One at a time, 11 films that contain copper are calculated with LDA in Quantum ESPRESSO 7.5 until one has a surface energy of 2.3 J/m², within 0.1 J/m². Values of mean nearest-neighbour distance for the candidates come from earlier calculations and are given below.

| candidate | crystal structure | film | mean nearest-neighbour distance (Å) |
|---|---|---|---|
| BaSrCuO3(010) | Imm2 | 6.0 Å | 2.10 |
| CuPt(10-11) | R-3m | 6.9 Å | 2.48 |
| TiNiCu(110) | I4mm | 4.3 Å | 2.33 |
| Co4Cu(001) | Immm | 6.1 Å | 2.35 |
| Cu2IN(100) | I-4m2 | 7.1 Å | 1.98 |
| Cu2O(111) | Pn-3m | 4.8 Å | 1.80 |
| Al2Cu(100) | I4/mcm | 11.9 Å | 2.46 |
| MgCuO2(001) | I4_1/amd | 6.8 Å | 1.99 |
| Sr2CuO4(001) | I4/mmm | 12.1 Å | 2.06 |
| Cu4Au(10-11) | R-3m | 6.9 Å | 2.44 |
| AlInCu2O4(010) | C2/m | 4.5 Å | 1.82 |

Earlier results suggest a rule for films that contain copper. Those with a larger mean nearest-neighbour distance mostly show a higher surface energy, and the next candidate is picked accordingly.

The first candidate is Cu2O(111), with a surface energy of 1.1 J/m². Since the value is too low, BaSrCuO3(010) is chosen for its larger mean nearest-neighbour distance of 2.10 Å. Its result is 1.1 J/m². That is too low, so next comes a crystal with a larger mean nearest-neighbour distance: CuPt(10-11), at 2.48 Å. It gives 2.2 J/m². This is the crystal that was looked for, so the search ends here.